At which biaxial strain in the (001) plane does the density of ReWO6 (P4/mmm) reach 7.376 g/cm³, within 0.020 g/cm³? Calculations with PBE in SIESTA answer this. The accessible settings are limited to -3.6, -2.4, -1.2 and 0 %.

First run: 0 %, with 7.049 g/cm³. Because stretching a crystal usually lowers its density, a value that is too low calls for a move to -1.2 %. That setting gives 7.208 g/cm³. By a straight line through the last two results, the target lies at about -2.5 %. Run at the nearest setting, -2.4 %: 7.372 g/cm³. This meets the target within the tolerance, and no further runs are needed.